ZnCO3 (R-3c): finding the pressure that gives a chosen elastic constant C44

Which pressure gives ZnCO3 (R-3c) an elastic constant C44 of 60.3 GPa, within 0.9 GPa? To find out, we ran PBEsol calculations in Quantum ESPRESSO at several settings. We were able to run the calculations at 0, 2.5, 5 and 10 GPa, and at no other settings.

A first calculation at 0 GPa gives a value of 42.6 GPa. The starting setting was at one end of the range, and the value it produced is too low. This leaves only settings on one side to try. We therefore continue with 5 GPa, which yields 51.8 GPa. Drawing a straight line through the two most recent points gives roughly 9.6 GPa for the target. The closest setting we can use is 10 GPa, and it yields 59.8 GPa. This lies within the tolerance, which completes the search.